### Screening crystals that contain calcium for a chosen value of mean nearest-neighbour distance

Among 9 crystals that contain calcium, I searched for one with a mean nearest-neighbour distance of 2.36 Å, to within 0.05 Å, calculating candidates one by one with PBEsol in the unnamed plane-wave code.

I already have the mean atomic mass for all candidates, as follows.

```
candidate	mean atomic mass (u)
CaB6 (Pm-3m)	15
SrCaTiPbO6 (I-4)	48
Ca5ZnO6 (Amm2)	30
Ca2MgGe2Pb (I-4)	76
CaCu2P2 (I4/mmm)	46
Ca3CdO4 (P4/mmm)	37
CaCuS2 (P4/mmm)	42
SrCaSb (I4/mmm)	83
BaCa4 (I4/m)	60
```

Among crystals that contain calcium, a higher mean atomic mass has mostly gone with a larger mean nearest-neighbour distance in earlier results, so I let that guide which candidate to try.

The first run, on Ca2MgGe2Pb, gives 2.97 Å. To bring the value down I go to a lower mean atomic mass: BaCa4 at 60 u gives 3.86 Å. The result for BaCa4 moved away from the target, against the rule of thumb, so the mean atomic mass is not all that counts. I continue the search. To bring the value down I go to a lower mean atomic mass: Ca5ZnO6 at 30 u gives 2.19 Å. Going by a straight line through the last two results, the target lies near a mean atomic mass of 33 u. The closest remaining candidate is Ca3CdO4, at 37 u, which gives 2.35 Å. I stopped here, since this crystal fits the target of 2.36 Å.